The task is to find, among 11 films that contain hafnium, one whose minimum direct gap is 2.214 eV, within 0.100 eV. I calculate candidates one by one with PBEsol in VASP. Here is the mean nearest-neighbour distance for each candidate, as known from earlier calculations.

```
candidate,crystal structure,film,mean nearest-neighbour distance (Å)
HfZn2SnO6(010),P2_1/c,8.0 Å,1.956
Y2HfGeO7(010),Cm,13.9 Å,1.906
Hf2In2O7(010),C2/m,9.0 Å,1.980
Zr3Hf3S4O8(001),–,"8 Å, S at the surface",2.155
MgHf2O5(001),Cmcm,15.5 Å,1.972
ZrHfSe4(100),I-4m2,5.3 Å,2.524
HfSiC2(11-20),P3m1,10.1 Å,1.908
Zr2HfS6(11-20),P-3m1,7.0 Å,2.454
HfSnO4(010),–,"7 Å, O at the surface",1.999
HfO2(010),P2_12_12,7.7 Å,1.990
HfTeO(11-20),P3m1,3.5 Å,2.200
```

Earlier results for films that contain hafnium show that those with a larger mean nearest-neighbour distance mostly have a smaller minimum direct gap, and I use that to guide the choice. My first calculation is for Zr2HfS6(11-20) and gives 0.939 eV. Too low, so I move to a smaller mean nearest-neighbour distance. Zr3Hf3S4O8(001) has 2.155 Å and comes out at 2.028 eV. That is too low, so I take a crystal with a smaller mean nearest-neighbour distance next: HfO2(010), whose mean nearest-neighbour distance is 1.990 Å. It gives 2.159 eV. It falls within the tolerance, so this crystal is the one, found after three runs.